Problem: which of 10 crystals that contain scandium has a density of 6.1 g/cm³, within 0.1 g/cm³? I calculate the density with PBE in VASP 6.6.1, one candidate at a time. Known in advance is the mean atomic mass of each candidate, as follows.

| candidate | mean atomic mass (u) |
|---|---|
| ScTi3N3 (Pm-3m) | 32.9 |
| ScBiTe3 (P4mm) | 127.3 |
| ScInS3 (R32) | 51.2 |
| Sc4BP3 (P-3m1) | 35.4 |
| ScSbTe3 (P6/mmm) | 109.9 |
| ScAl3As4 (P-6m2) | 53.2 |
| Sc3C (Cu3Au type) | 36.7 |
| Sc2As3Se3 (Pmmm) | 68.9 |
| PrScO (R-3m) | 67.3 |
| ScAl5 (P-6m2) | 30.0 |

Among crystals that contain scandium, a higher mean atomic mass has mostly gone with a higher density in earlier results, and this guides my choice. For ScInS3, my first candidate, I obtain 3.4 g/cm³. Since that falls short, I pick ScBiTe3, with the higher mean atomic mass of 127.3 u. Its result is 6.1 g/cm³. This crystal is the answer, and I need no further candidates.